**Looking through crystals that contain germanium to match a required band gap**

I wanted to find out which of 10 crystals that contain germanium had a band gap of 0.82 eV, within 0.10 eV. The candidates were calculated one at a time with HSE06@PBE in GPAW 26.7.0. The crystal structures used here had been relaxed beforehand with LDA. The mean atomic mass of each candidate was already known and is listed in the following table.

```json
[
  {"candidate": "HfGeO3 (cubic perovskite)", "mean atomic mass (u)": 59.82},
  {"candidate": "SiGe (P3m1)", "mean atomic mass (u)": 50.36},
  {"candidate": "ZrSiGe2O8 (Imm2)", "mean atomic mass (u)": 32.71},
  {"candidate": "RbKGe2O3 (R-3m)", "mean atomic mass (u)": 45.40},
  {"candidate": "ZrGeO4 (I-4m2)", "mean atomic mass (u)": 37.98},
  {"candidate": "Si2Ge3Sn (Imm2)", "mean atomic mass (u)": 65.46},
  {"candidate": "GeS2 (I-42d)", "mean atomic mass (u)": 45.58},
  {"candidate": "Zn2SiGeN4 (P2_1)", "mean atomic mass (u)": 35.94},
  {"candidate": "ZrGeO4 (Cmmm)", "mean atomic mass (u)": 37.98},
  {"candidate": "Ge5SnN8 (R-3m)", "mean atomic mass (u)": 42.42}
]
```

Earlier results showed a trend for crystals that contain germanium: those with a higher mean atomic mass mostly had a smaller band gap. This guided which candidate was tried.

The search began with Ge5SnN8. Its band gap came out as 2.78 eV. This was too high, so a crystal with a higher mean atomic mass was chosen next: HfGeO3, whose mean atomic mass was 59.82 u. It gave 2.89 eV. The result for HfGeO3 moved away from the target, against the rule of thumb, which showed that the mean atomic mass was not all that mattered. The search continued. To bring the value down, a candidate with a higher mean atomic mass was needed. The choice was Si2Ge3Sn, at 65.46 u, and its result was 0.82 eV. The result was within the tolerance, so this crystal was the one looked for.